The question is at which biaxial strain in the (001) plane the band gap of Sc4AlGaN6 (C2/m) reaches 0.597 eV. A tolerance of 0.007 eV is allowed. Calculations with PBEsol in the unnamed plane-wave code answer it. The available settings are 0, +0.8, +1.6 and +2.4 %. No others can be used.

A run at 0 % comes first. It returns 0.627 eV. An extreme setting was tried first. The value there is too high. Only one direction is left open. Setting +0.8 % is run next. It yields 0.613 eV.

Draw a straight line through the last two points. It meets the target near +1.71 %. At +1.6 %, the closest setting, we get 0.578 eV. The settings +0.8 % and +1.6 % are neighbours. The target 0.597 eV lies between their results. Neither result is within the tolerance. The closest is +0.8 %, with 0.613 eV. A straight line between the two results reaches the target at about +1.17 %.

The next table gives each run from this solution in sequence.

```json
[
  {"strain (%)": 0, "band gap (eV)": 0.627},
  {"strain (%)": 0.8, "band gap (eV)": 0.613},
  {"strain (%)": 1.6, "band gap (eV)": 0.578}
]
```